The task is to find the biaxial strain in the (0001) plane at which GaAs (wurtzite) has a band gap of 0.244 eV, to within 0.010 eV. The calculations use PBE in VASP 6.6.1. Only the settings -2.4, -1.2, 0 and +2.4 % are available for runs.

The search begins at 0 %, with a result of 0.168 eV. This is too low, and one run does not show which way to go. A second run at -1.2 % gives 0.247 eV.

The result lies within the tolerance, and the target of 0.244 eV is met after two runs. For exactly 0.244 eV, interpolation between the runs gives a setting of about -1.15 %.